At which thickness of a film with (10-10) faces does the minimum direct gap of InP (wurtzite) come to 1.93 eV, within 0.04 eV? Calculations with HSE06 in VASP 6.6.1 are used to answer this. Geometries come from a prior relaxation with PBEsol. Only the following settings can be computed: 3.6, 7.2, 10.8 and 14.4 Å.

Starting at 10.8 Å, the result is 1.80 eV.

Since the result is too low and the direction of change is unknown from one point, a run at 7.2 Å is added. It yields 1.92 eV. This meets the target within the tolerance. The search ends after two runs.